The question for TiO2 (I4_1/amd) is at which thickness of a film with (101) faces its surface energy reaches 0.744 J/m², within 0.008 J/m². We are answering it with SevenNet-l3i5+D3(BJ) calculations in SevenNet 0.13.0. Runs are only possible at 3.5, 7, 10.5 and 14 Å.

Starting from 3.5 Å, we get 0.646 J/m².

A value that is too low from the very end of the range narrows things down to one side. Our next run therefore used 7 Å, and it returned 0.748 J/m². This is close enough to the target of 0.744 J/m², and we stop after two runs.